**Finding the strain along [100] under uniaxial stress that gives Ge4TeSe2S (Pm) the minimum direct gap we want**

We run GPAW with PBE0@PBE on Ge4TeSe2S (Pm) and change the strain along [100] under uniaxial stress until the minimum direct gap lands on 1.86 eV, within 0.01 eV. The structures we start from come out of an earlier relaxation with r2SCAN+rVV10, not with the method used here. Here the calculations cover -1.5, -0.75, 0, +0.75 and +1.5 % and no other settings.

Running first at 0 %, we get 1.89 eV. That is too high, and one run doesn't tell us which way to go, so we try -1.5 % next, which gives 1.82 eV. Fitting a straight line to the last two results, we land at roughly -0.64 %. The closest setting is -0.75 %, and there we get 1.85 eV. That is within the tolerance, so we stop here after three runs.